The aim here is a density of 4.628 g/cm³ for MgSnO2 (P2_1/m), to within 0.005 g/cm³, by adjusting the biaxial strain in the (001) plane. Each trial is a calculation with PET-OMAD-S in UPET. Only the following settings can be computed: -1.5, -1, -0.5 and 0 %.

Starting at 0 %, the calculation returns 4.527 g/cm³.
It is known that stretching a crystal usually lowers its density. Because the result obtained so far is too low, the next run uses −1 %, and it yields 4.586 g/cm³.
The last two points, joined by a straight line, suggest about −1.71 %. So the next run is at −1.5 %, the nearest setting, with a result of 4.631 g/cm³.
That result lies within the tolerance, and the search ends here, after three runs.

For reference, all the runs mentioned so far are collected here in the order they were made.

| strain (%) | density (g/cm³) |
|---|---|
| 0 | 4.527 |
| −1 | 4.586 |
| −1.5 | 4.631 |